## Selecting from crystals that contain hafnium by longitudinal speed of sound

Among 14 crystals that contain hafnium, the search looks for a longitudinal speed of sound of 4.773 km/s, within 0.100 km/s. Each candidate is calculated in turn with PET-OMat-S in UPET.

Earlier calculations give the following mean nearest-neighbour distance for the candidates.

```
candidate            mean nearest-neighbour distance (Å)
ZrHf4Ti2IrSi8 (Pm)                                 2.544
HfNbO4 (P2_12_12)                                  2.029
HfW5N6 (C2/m)                                      2.092
ZrHfTi2N4 (P4/mmm)                                 2.199
HfNiPd2Si4 (Pm)                                    2.458
Sr3HfMn2O9 (P4/mmm)                                2.114
HfSnS4 (Pc)                                        2.560
HfSe (NiAs type)                                   2.737
HfNbSi2 (Pmmm)                                     2.661
HfMoC (P3m1)                                       2.182
Zr2HfN3 (Immm)                                     2.267
ZrHf2TiN4 (C2/m)                                   2.215
HfVW (Imma)                                        2.781
HfV3O8 (Immm)                                      1.945
```

Guide for crystals that contain hafnium, from earlier results: a larger mean nearest-neighbour distance mostly comes with a lower longitudinal speed of sound.

1. The search starts with HfNbSi2, which gives 5.220 km/s.
2. That is too high, so a crystal with a larger mean nearest-neighbour distance is next: HfVW, at 2.781 Å. It gives 4.238 km/s.
3. Joining the last two results by a straight line points to a mean nearest-neighbour distance of about 2.716 Å. Among the rest, HfSe, at 2.737 Å, is closest. Its result is 4.799 km/s.

The match to 4.773 km/s identifies this crystal as the one sought. Three runs were made in all.